I now ask what pressure brings the lattice parameter a of CaMn2Sb2 (P-3m1) to 4.4670 Å, allowing a tolerance of 0.0070 Å. To find out, I carried out a series of r2SCAN calculations in the unnamed code. The available data are limited to the settings 0, 2, 4 and 6 GPa.

A first calculation at 6 GPa yields 4.3757 Å. The value so far is too low. Since pressure usually shortens the lattice parameters, I move to 4 GPa, which gives 4.4188 Å.

The straight line through the previous two results meets the target near 1.8 GPa. I chose 2 GPa as the closest setting and obtained 4.4677 Å. This meets the target of 4.4670 Å within the tolerance, which concludes the search.